Goal: find the share of Si replaced by Ge that brings the volume per atom of Si3N4 (P6_3/m) to 11.3 Å³, give or take 0.1 Å³. Method: PBEsol, code: the unnamed code. Runs are possible only at 0, 33.3, 50, 83.3 and 100 %.

A first calculation at 0 % yields 10.5 Å³.
With the first run at an end of the range and its value too low, there is just one side left to search. Next in line is 33.3 %, giving 11.1 Å³.
The linear estimate from the two latest results is about 44 %. At 50 %, the nearest available setting, the result is 11.4 Å³.
This is within the tolerance, and the search is complete after three runs.